**Searching crystals that contain aluminium for a chosen formation energy**

We look for a crystal among 15 crystals that contain aluminium with a formation energy of -0.77 eV/atom. A deviation of up to 0.10 eV/atom is accepted. Each candidate is calculated separately with CP2K at the PBE level.

Earlier calculations cover the mean nearest-neighbour distance of each candidate. The values are collected in this table.

| candidate | mean nearest-neighbour distance (Å) |
|---|---|
| AlCo2W (P4/mmm) | 2.50 |
| Al2NiW (Heusler) | 2.62 |
| Sc2AlRuO6 (R3) | 1.97 |
| Al4FeHgSe8 (F-43m) | 2.55 |
| AlGaIn2As4 (Cm) | 2.54 |
| Al3NiCu (P3m1) | 2.45 |
| Nb2AlC (R-3m) | 2.37 |
| Sc2AlGaO6 (Cm) | 1.91 |
| AlIn2As2P (Cm) | 2.49 |
| Sc2AlGaIn2N6 (Cm) | 2.02 |
| Al6AsN5 (P3m1) | 1.95 |
| AlWCO (P3m1) | 1.92 |
| Ti5AlRuC3 (R3m) | 2.24 |
| CaAlGa3O7 (P1) | 1.86 |
| AlCo (P2_13) | 2.37 |

In earlier results for crystals that contain aluminium, candidates whose mean nearest-neighbour distance is larger mostly have a formation energy that is higher. We rely on this when choosing.

1. The search begins with AlGaIn2As4, which gives -0.31 eV/atom.
2. Since the value is too high, we look for a smaller mean nearest-neighbour distance. Nb2AlC has 2.37 Å. It gives -0.46 eV/atom.
3. The last two results suggest, by a straight line, a mean nearest-neighbour distance of about 2.02 Å. Among those left, Sc2AlGaIn2N6 is nearest with 2.02 Å. It yields -0.79 eV/atom.

The result is close enough to the target. So this crystal is the one we wanted.